We want to find the biaxial strain in the (001) plane at which YIn2N3 (C2/c) has a density of 7.770 g/cm³, give or take 0.040 g/cm³. To find it, we run PET-MAD-S 1.6 calculations in UPET 0.3.1. The available settings are limited to -4.5, -3, -1.5 and 0 %.

At 0 %, the first calculation yields 7.524 g/cm³. Our current value is too low, and stretching a crystal usually lowers its density. The search therefore moves to -3 %, which gives 7.868 g/cm³. A straight line through the last two runs reaches the target at about -2.1 %. The nearest setting available is -1.5 %, which gives 7.692 g/cm³. The search ends without a match. The target of 7.770 g/cm³ falls between the results of the neighbouring settings -3 % and -1.5 %, yet both miss it by more than the tolerance. Of the two, -1.5 % comes closest with 7.692 g/cm³. Drawing a straight line between them puts the target at about -2.2 %.

Here is a summary of all the runs above, kept in the order in which they were carried out.

```
strain (%)  density (g/cm³)
0                     7.524
-3                    7.868
-1.5                  7.692
```